### The volume per atom of YGaN2 (P-4m2) as a function of the pressure

We want to find the pressure at which the volume per atom of YGaN2 (P-4m2) reaches 14.005 Å³, within 0.040 Å³. To answer this, we run AM05 calculations in Quantum ESPRESSO. Only the following settings can be computed: 0, 2.5, 5 and 7.5 GPa.

We begin at 0 GPa, which gives 14.503 Å³. We know that pressure lowers the volume per atom. With the current value too high, this points to 2.5 GPa as the next setting, and the run there gives 14.246 Å³. If we draw a straight line through the last two results, it meets the target near 4.8 GPa. We therefore run at 5 GPa, the closest available setting, and obtain 14.012 Å³. This is within the tolerance, so the search ends here.